Target: a density of 4.352 g/cm³ for MgZnO2 (P-4m2), within 0.010 g/cm³. Setting varied: biaxial strain in the (100) plane. Method: SCAN in VASP. The data set covers -2, -1, 0, +1 and +2 % and no other settings.

The search begins at 0 %, with a result of 4.300 g/cm³. The last value was too low. It is known that stretching a crystal usually lowers its density. The next run therefore uses -2 %, and the result is 4.401 g/cm³. A straight line through the last two runs reaches the target at about -1.0 %. The nearest available setting is -1 %. It gives 4.349 g/cm³. This is within the tolerance. The search ends here.

All runs from this search are listed below in the order they were made.

| strain (%) | density (g/cm³) |
|---|---|
| 0 | 4.300 |
| -2 | 4.401 |
| -1 | 4.349 |